At which biaxial strain in the (111) plane does BaS (rock salt) attain an isotopically pure lattice thermal conductivity at 300 K of 7.2 W/(m K), within 0.1 W/(m K)? The question was addressed by a series of PET-OMat-S+D3(BJ) calculations in UPET 0.3.1. No settings other than -1.5, -0.75, 0, +0.75 and +1.5 % are accessible in the calculations.

An initial calculation at 0 % resulted in 7.4 W/(m K).

Being above the target, this value calls for a second run to show which way to go. At -0.75 %, 7.8 W/(m K) was obtained.

This moved away from the target. The direction was therefore reversed, and +1.5 % gave 6.9 W/(m K).

A straight line through the last two runs reaches the target at about +0.75 %. The nearest available setting, +0.75 %, gave 7.2 W/(m K).

This lies within the tolerance, and the search was completed.